The search covers 13 crystals of three elements, looking for a minimum direct gap of 0.877 eV give or take 0.100 eV. Each candidate is calculated in turn, with PBEsol in CP2K. The structures had been relaxed beforehand with PBE.

The candidates, with their known mean atomic mass:

| candidate | structure | mean atomic mass (u) |
|---|---|---|
| Zr2Sn3O10 | Cmmm | 46.6 |
| Ta2ZnO6 | P4_2/mnm | 58.1 |
| LaAlO3 | P3m1 | 42.8 |
| LaScO3 | P3m1 | 46.4 |
| GaAlN2 | Cm | 31.2 |
| TiSiO4 | C2 | 23.3 |
| LuNbO4 | P-4m2 | 55.3 |
| Y3TaO7 | Cmmm | 50.9 |
| Ge5SnN8 | Pm | 42.4 |
| Li8SnO6 | R-3 | 18.0 |
| LaFeO3 | R-3c | 48.6 |
| AgBiO2 | Pmc2_1 | 87.2 |
| Zn4HgS5 | I-4m2 | 62.2 |

Earlier results suggest a rule for crystals of three elements. Those with a higher mean atomic mass mostly show a smaller minimum direct gap, and the next candidate is picked accordingly. First candidate: Zn4HgS5. It gives 1.006 eV. Above the target, so the search moves to a higher mean atomic mass. AgBiO2, with 87.2 u, gives 0.901 eV. This crystal is the one sought. The search is complete after two runs.